Candidate search for a specified minimum direct gap among crystals that contain silicon

Calculations with HSE06+D3(BJ) in VASP were run on one candidate at a time to find which of 11 crystals that contain silicon had a minimum direct gap of 7.8 eV, within 0.2 eV. Before these calculations, the structures had been relaxed with PBE. Values of mean atomic mass, available in advance for all candidates, are listed here.

```
candidate         mean atomic mass (u)
Si4PbC5 (R3m)                    37.96
Si2GeO6 (C222)                   24.98
SiO2 (P3_121)                    20.03
ZnCdSi2O6 (R3)                   33.00
SiSe2 (I-42d)                    62.01
SiC (P3m1)                       20.05
Si3GeO8 (Cmmm)                   23.74
ZnIn4SiN6 (Cm)                   53.07
Si2SnC3 (P3m1)                   35.15
Si2PbC3 (P3m1)                   49.90
K2Si2Pb2O7 (P-3)                 50.83
```

Candidates were picked using a trend seen in earlier results for crystals that contain silicon, where those with a higher mean atomic mass mostly showed a smaller minimum direct gap. Starting with Si2SnC3, the result was 3.4 eV. Being too low, the value called for a crystal with a lower mean atomic mass. SiO2, at 20.03 u, was chosen and gave 7.7 eV. This crystal met the tolerance, and the search ended with it. In total, two runs were made.